You wanted to know at which pressure BaSrPb2S6 (I-42m) has a mean nearest-neighbour distance of 2.590 Å, to within 0.002 Å. I ran PBEsol in VASP at several settings to find out. The setup allows runs at 0, 1, 2 and 3 GPa, but not at any other setting.

The first run, at 0 GPa, gave 2.602 Å.

With the current value too high, and given that pressure usually brings the atoms closer together, the sensible next step was 2 GPa. It produced 2.578 Å.

From a linear estimate through the last two runs, the target should be at about 1.0 GPa. At 1 GPa, the nearest available setting, the result was 2.590 Å.

This lands close enough to the target of 2.590 Å, and the search ended after three runs.